Screening of crystals of space group Cm for a given volume per atom

Candidates are taken from 11 crystals of space group Cm and calculated one by one with VASP at the PBEsol level, until one has a volume per atom within 0.700 Å³ of 12.908 Å³. Known values of mean atomic mass for all candidates:

```
candidate,mean atomic mass (u)
ZnIn2Se3S,80.6
In2B5Sb5P2,68.2
Cs2Cu2Br3Cl3,73.9
In4CuAg6Au,113.9
InSbTe2S,104.8
MgGe2PbN4,54.1
Mg3HgO4,42.2
ScGa4InN6,43.6
Ge3SnTe4,105.9
As2PN5,31.4
ZrSiGeN4,35.4
```

Among crystals of space group Cm, a higher mean atomic mass has mostly gone with a larger volume per atom in earlier results, and the search uses this. Candidate 1: In4CuAg6Au, result 17.883 Å³. This is too high, so a crystal with a lower mean atomic mass is next: InSbTe2S, with 104.8 u. It gives 27.844 Å³. For InSbTe2S, the deviation from the target increased despite the trend in mean atomic mass. The rule of thumb does not hold in every case. Since the value is above the target, ScGa4InN6 is chosen for its lower mean atomic mass (43.6 u). Result: 12.443 Å³. The result matches 12.908 Å³, so this crystal is the one sought. The search ends after three runs.